We look for a crystal among 10 crystals of space group R-3m whose mean nearest-neighbour distance is 3.0527 Å, to within 0.0400 Å. Each candidate is calculated in turn, using PBE in VASP 6.6.1.

The table below lists the mean atomic mass of each candidate, which is already known.

| candidate | mean atomic mass (u) |
|---|---|
| Zr2HfTi2O10 | 41.1 |
| V4MoN5 | 37.0 |
| K2CaC2O6 | 21.7 |
| Nb3N2 | 61.3 |
| In2Ag | 112.5 |
| Zn6AgAu | 87.1 |
| Ti4CrC5 | 30.4 |
| Hg2TeSe | 151.9 |
| Cu2SbBr | 82.2 |
| Nb2Co3Ag | 78.4 |

The choice of candidates follows a trend seen in earlier results for crystals of space group R-3m. In these, a higher mean atomic mass usually comes with a larger mean nearest-neighbour distance.

The search begins with Cu2SbBr, which gives a mean nearest-neighbour distance of 2.7151 Å. The target is higher than this result. A candidate with a higher mean atomic mass is therefore chosen. In2Ag, at 112.5 u, gives 3.0754 Å. This crystal meets the requirement. The search ends after two runs.